Picking a crystal from point defects in crystals that contain silicon by its gap between filled and empty levels

Which of 9 point defects in crystals that contain silicon has a gap between filled and empty levels of 0.61 eV, within 0.03 eV? We calculate the gap between filled and empty levels one candidate at a time with r2SCAN+rVV10 in the unnamed plane-wave code. For each candidate, the distance to the site's neighbours from earlier calculations is listed here.

```
candidate,crystal structure,defect,mean distance to neighbours (Å)
SiO2,I-42d,12.5% Fe,1.76
RuSi,P2_13,3.12% Fe,2.64
SiSn6O8,F-43m,"Tl-doped, cell of 30 atoms",2.36
Y2Si2O7,C2/m,"B-doped, cell of 33 atoms",1.49
Cd2Si2As3P,C2,"Se-doped, cell of 32 atoms",2.59
ZrSiO4,I4_1/amd,"Ga-doped, cell of 36 atoms",1.79
Si3N4,P6_3/m,"Pt-doped, cell of 42 atoms",2.00
Cu2SiS3,Cmc2_1,"Cl-doped, cell of 36 atoms",2.55
CoSi,P2_13,3.12% Al,2.55
```

We choose candidates with one rule in mind: in earlier results for point defects in crystals that contain silicon, those with a larger distance to the site's neighbours mostly had a smaller gap between filled and empty levels. Candidate one: B-doped Y2Si2O7. Result: 0.71 eV. The last value is too high. A larger distance to the site's neighbours points to SiO2 with 12.5% Fe, at 1.76 Å, which gives 1.05 eV. Contrary to the rule of thumb, SiO2 with 12.5% Fe takes us further from the target. The distance to the site's neighbours is clearly not the only factor, and we continue. With the result above the target, Pt-doped Si3N4 is calculated next, as its distance to the site's neighbours of 2.00 Å is larger. This yields 0.61 eV. The value is within the tolerance, so the search ends with this crystal after three runs.